## Selecting from crystals of three elements by band gap

Which of 12 crystals of three elements has a band gap of 7.47 eV, within 0.30 eV? The band gap is calculated for one candidate at a time with HSE06 in VASP 6.6.1. Geometries come from an earlier relaxation with r2SCAN.

Already available for all candidates is the mean atomic mass, listed here.

| candidate | structure | mean atomic mass (u) |
|---|---|---|
| Ga4GeO8 | C2/m | 37 |
| CdSnP2 | Amm2 | 73 |
| Si3CO8 | P3 | 19 |
| LuNbO4 | P2/c | 55 |
| CaRuO3 | P6_3/mmc | 38 |
| Si2GeO6 | C222 | 25 |
| Ta5Pt2W | P-4m2 | 185 |
| GaIn3As4 | P-43m | 89 |
| MgHfSe3 | R-3 | 88 |
| Sr2SeS | R-3m | 72 |
| NaNbO3 | R3m | 33 |
| MgCdS2 | P-4m2 | 50 |

Among crystals of three elements, a higher mean atomic mass has mostly gone with a smaller band gap in earlier results, and the search uses this as a guide.

1. The first candidate is Si2GeO6, with a band gap of 6.65 eV.
2. Since the result is too low, the next candidate has a lower mean atomic mass. Si3CO8, with 19 u, gives 7.61 eV.

This is the crystal that was looked for, and the search ends here.